Suppose we need the band gap of GeS (single layer) to be 2.56 eV, within 0.02 eV. We find the biaxial strain in its plane that achieves this by calculating with GLLB-SC in GPAW at one setting after another. Keep in mind that a different method, PBEsol, was used to relax the crystal structures before these calculations were done. Only a fixed set of settings is available for the runs, namely 0, +0.5, +1 and +1.5 %.

We begin at 0 % and obtain 2.24 eV. We started at the edge of the range of settings. That result was too low, which left only the settings on one side as candidates. Of these, +0.5 % came next, with a result of 2.38 eV. From a linear estimate based on the last two runs, about +1.14 % should reach the target. The closest setting available is +1 %, giving 2.50 eV. We are closer but not there yet. Continuing in the same direction to +1.5 %, we find 2.60 eV. Here the search stops without success. Settings +1 % and +1.5 % sit next to each other, and their results fall on either side of 2.56 eV, but neither is close enough. The nearer one is +1.5 %, which gave 2.60 eV. Drawing a straight line between the two results puts the target at roughly +1.30 %.